This workflow searches 10 crystals that contain ruthenium for a density of states near the Fermi level of 0.27 states/eV per atom, accepting results within 0.02 states/eV per atom. Each candidate is calculated in turn with SCAN in VASP. Before these calculations, all structures had been relaxed with PBEsol.

The candidates, with their known values of mean atomic mass, are as follows.

```
candidate    structure  mean atomic mass (u)
La2AlRuO6        Fm-3m                 50.19
NiCu2Ir2Ru3       C222                109.18
IrRu              C2/m                146.64
Ru2Pb2O5        P4/mmm                 77.39
Co2CuRu           Imm2                 70.62
SrCaRu2O6        I-42m                 42.58
RuWN2             P3m1                 78.23
Al2RuBiO6           R3                 46.00
Ga2CoRu         P4/mmm                 74.86
AlNiRuMo          P4mm                 70.67
```

The search draws on a trend seen in earlier results for crystals that contain ruthenium, where a higher mean atomic mass mostly comes with a higher density of states near the Fermi level. First, Co2CuRu is calculated, giving 0.75 states/eV per atom. Too high. The next choice is Al2RuBiO6, whose mean atomic mass of 46.00 u is lower, and it yields 0.59 states/eV per atom. Since the value is too high, SrCaRu2O6 is tried next because of its lower mean atomic mass of 42.58 u. Its result is 0.26 states/eV per atom. This crystal meets the target of 0.27 states/eV per atom, which concludes the search after three runs.